Searching crystals that contain arsenic for a target volume per atom

The search covers 13 crystals that contain arsenic and seeks a volume per atom of 13.0 Å³, within 0.6 Å³. The volume per atom of each candidate is calculated separately with CHGNet 0.3.0 in the chgnet package. The following table gives the known mean atomic mass of every candidate.

| candidate | structure | mean atomic mass (u) |
|---|---|---|
| AlAs | zinc blende | 51.0 |
| BaFe2As2 | I4/mmm | 79.8 |
| Al6AsP5 | P3m1 | 32.6 |
| MoAs | Pnma | 85.4 |
| Fe3AsO7 | R3m | 32.2 |
| AlGa3In2As6 | P3m1 | 76.3 |
| B2SbAs | Pm | 54.6 |
| Ga4As3P | Pmm2 | 66.8 |
| Ga3InSbAs3 | Cm | 83.8 |
| GaAs | rock salt | 72.3 |
| BaCu2As2 | I4/mmm | 82.9 |
| LiAsF6 | R-3 | 24.5 |
| BaIn2As2 | P6_3/mmc | 103.4 |

Earlier results for crystals that contain arsenic show that those with a higher mean atomic mass mostly have a larger volume per atom. This guides the choice of candidates.

The search starts with Ga4As3P, whose volume per atom comes out as 22.9 Å³. To bring the value down, the next candidate is Fe3AsO7, with a lower mean atomic mass of 32.2 u. Its result is 12.8 Å³. This is the crystal that was looked for, and the search ends.